Finding the thickness of a film with (001) faces that gives Pt (fcc) a chosen mean nearest-neighbour distance

We want the thickness of a film with (001) faces that brings the mean nearest-neighbour distance of Pt (fcc) to 2.7105 Å, to within 0.0020 Å. Calculations with PET-OMAD-S in UPET 0.3.1 are used to find it. The workflow can run calculations only at 3.9, 5.9, 7.8 and 9.8 Å.

A first run at 7.8 Å yields 2.7181 Å. This is above the target, and one run does not show which way to go, so a second run is made at 3.9 Å. It gives 2.6862 Å. The target lies between the results at 3.9 Å and 7.8 Å, so the next run is at 5.9 Å, between the two. It gives 2.7100 Å. With that, the target is reached within the tolerance and the workflow stops.